The task is to bring the gap between filled and empty levels of CdSe (wurtzite) to 1.667 eV, within 0.010 eV, by changing the share of Cd replaced by Be. Each run is an HSE12s calculation in VASP 6.6.1. The structures used here come from an earlier relaxation with HSE06. We can only run the calculation at 0, 5.56, 12.5 and 25 %. No other settings are available.

The first run, at 5.56 %, gives 1.784 eV.

Too high. With only one point, the direction is unclear. A run at 0 % gives 1.673 eV. That is within the tolerance, so the search stops here.